The biaxial strain in the (001) plane is sought at which the density of TiWSi4 (F222) reaches 7.040 g/cm³, within 0.020 g/cm³. This is answered by calculations with PET-OMAD-S in UPET. Calculations can be carried out at -1.6, -0.8, 0, +0.8 and +1.6 %, and at no other settings.

First, +0.8 % is tried. It gives 6.960 g/cm³. -0.8 % is chosen next. The reason is that the current value is too low and stretching a crystal usually lowers its density. The run at -0.8 % gives 7.126 g/cm³. A straight line through the last two results points to about +0.03 %. The closest available setting, 0 %, gives 7.046 g/cm³. With this, the tolerance is met after three runs. No further runs are made.